Question: at which shear strain between [11-20] and [1-100] does the mean nearest-neighbour distance of Ru (hcp) reach 2.630 Å, within 0.001 Å? We answer this with PBEsol calculations in the unnamed code. Runs are only possible at 0, +2.25, +4.5 and +6.75 %.

The first run, at 0 %, gives 2.632 Å. Run one sat at the edge of the available settings. The value it gave was too high. So the search can only move one way from here. Next up is +4.5 %, which gives 2.626 Å. A straight line through the last two points hits the target near +1.5 %. Running at +2.25 %, the closest setting, gives 2.630 Å. That is within the tolerance of the target. The search ends here.

The table below lists every run described above, in the order it was made.

```
strain (%)  mean nearest-neighbour distance (Å)
0                                         2.632
4.5                                       2.626
2.25                                      2.630
```